To find the thickness of a film with (11-20) faces that gives Li5NCl2 (R-3m) an ionisation energy of 3.59 eV (within 0.01 eV), we ran a series of r2SCAN calculations in the unnamed code. Keep in mind that the calculations are available at 3.6, 5.4, 7.2 and 9 Å and at no other settings.

Run 1 is at 3.6 Å and yields 3.10 eV.

We began at the edge of the range of settings, and the value fell short. The search can only continue on the remaining side, and the next candidate is 5.4 Å, giving 3.22 eV.

The direction was right, but the step was too short. The next run, further on at 7.2 Å, gives 3.57 eV.

The last step went the right way but not far enough. Going further, to 9 Å, gives 3.59 eV.

That meets the target within the tolerance, which ends the search after four runs.